**Adjusting the share of S replaced by Te to set the lattice parameter a of Cd3SeS2 (Cm)**

To find the share of S replaced by Te for which the lattice parameter a of Cd3SeS2 (Cm) equals 17.00 Å within 0.06 Å, we run a series of PBE calculations in the unnamed code. The choice is restricted to the settings 0, 25, 50, 75 and 100 %, since runs are possible at these values only.

At 0 %, the starting point, the result is 15.72 Å. With the first run already at an end of the range and its value too low, there was just one direction left to go. Moving that way to 25 % gave 16.02 Å. We are heading in the right direction but are not there yet. A run at 50 %, further along, gives 16.35 Å. A linear estimate from the last two results puts the target near 99 %. We therefore run at 100 %, the closest available setting, and obtain 16.96 Å. That is within the tolerance, so the search stops here.